# Screening crystals that contain platinum for a given value of longitudinal speed of sound

Which of 8 crystals that contain platinum has a longitudinal speed of sound of 2.804 km/s, within 0.050 km/s? The longitudinal speed of sound is calculated with PET-OMat-S in UPET 0.3.1, one candidate at a time.

The candidates are listed below together with their known mean atomic masses.

```
candidate     structure  mean atomic mass (u)
Mn3Co2Ni4Pt3       P2/m                    92
PtGeO2             R-3m                    75
Ni3PtAs8            R-3                    81
FeCo6Pt            Cmcm                    76
PtPb3P2              P1                   146
MnCr2Ni2Pt3        Cmmm                   108
MnCrCd2Pt2           Cm                   120
Al2NiPt5         I4/mmm                   136
```

Since earlier results for crystals that contain platinum show that those with a higher mean atomic mass mostly have a lower longitudinal speed of sound, the mean atomic mass of each candidate offered a guide to where its longitudinal speed of sound would lie. The search starts with PtGeO2, which gives a longitudinal speed of sound of 4.494 km/s. This is too high, so a crystal with a higher mean atomic mass is next: Al2NiPt5, whose mean atomic mass is 136 u. It gives 4.513 km/s. The rule of thumb does not hold for Al2NiPt5, whose result moved away from the target. Other factors besides the mean atomic mass play a part, and the search goes on. With the value too high, a candidate with a higher mean atomic mass follows. PtPb3P2, whose mean atomic mass is 146 u, gives 2.781 km/s. This matches the target of 2.804 km/s, so the search stops with this crystal.